The question was at which biaxial strain in the (001) plane the density of WO3 (P4/ncc) reached 6.947 g/cm³, within 0.030 g/cm³. It was answered with r2SCAN calculations in the unnamed plane-wave code. Runs were available for -2, -1, 0, +1 and +2 %, and only for these.

A first run was made at 0 %. It gave 7.110 g/cm³. The result up to this point was too high, and stretching a crystal usually lowers its density. The search accordingly moved to +1 %, where the value was 6.995 g/cm³. Moving in the same direction, the next run was at +2 %, which gave 6.870 g/cm³. No setting met the tolerance. The target of 6.947 g/cm³ lay between the results for the neighbouring settings +1 % and +2 %, but neither was close enough. The closest was +1 %, with 6.995 g/cm³, and a straight line between the two results reached the target at about +1.4 %.